The task is to find a crystal with a band gap of 3.252 eV, within 0.100 eV, among 13 crystals of space group I-4 that contain nitrogen. Each candidate is calculated separately with PBEsol in Quantum ESPRESSO 7.5. The volume per atom of each candidate has been calculated before. The table that follows reports these results.

| candidate | volume per atom (Å³) |
|---|---|
| LiH2N | 7.7 |
| ZrSi5N8 | 10.5 |
| Sc2AlGaN4 | 12.5 |
| GaInB2N4 | 8.9 |
| ZnSi2GeN4 | 11.2 |
| ZnGeSn2N4 | 14.0 |
| ScAl2GaN4 | 11.6 |
| Al4As2PN | 18.3 |
| AlGaIn2N4 | 13.0 |
| Si2GeSnN4 | 12.5 |
| AlGa4N5 | 11.2 |
| Mg2SiGeN4 | 11.2 |
| In4As2PN | 23.6 |

Among crystals of space group I-4 that contain nitrogen, a larger volume per atom has in earlier results mostly gone together with a smaller band gap. The search draws on this tendency.

Starting with ZnGeSn2N4, we obtain 0.000 eV.

The result falls short of the target. We therefore turn to LiH2N, whose volume per atom of 7.7 Å³ is smaller. Its value is 3.251 eV.

This value is close enough to the target of 3.252 eV. The search among the crystals ends here.